Reaching a target density in HfTa2Nb2C5 (Imm2) by varying the biaxial strain in the (001) plane

The task is to find the biaxial strain in the (001) plane that brings the density of HfTa2Nb2C5 (Imm2) to 11.076 g/cm³, within 0.020 g/cm³. Each run is a PBE calculation in GPAW 26.7.0. Runs are available only at 0, +1, +2 and +3 %.

The first run, at 0 %, gives 11.389 g/cm³.

So far the value is too high. We know that stretching a crystal usually lowers its density. The search therefore moves to +1 %. The result is 11.227 g/cm³.

By a linear estimate, the target lies at about +1.9 %. The nearest setting available is +2 %, which yields 11.069 g/cm³.

This falls within the tolerance. No further runs are needed.